We want the biaxial strain in the (001) plane at which the band gap of Si5SnC6 (Cm) reaches 1.531 eV, within 0.008 eV. MS2 calculations in GPAW answer this. All structures are first relaxed with PBE. Only then do we compute the values. Only a fixed set of settings is available: -3, -2, -1 and 0 %.

We begin with −3 %. This gives 1.450 eV. With the first run placed at the extreme end of the range and its result too low, the search could only move in one direction. −2 % was therefore tried next, giving 1.532 eV. That is close enough to 1.531 eV, and we stop here after two runs.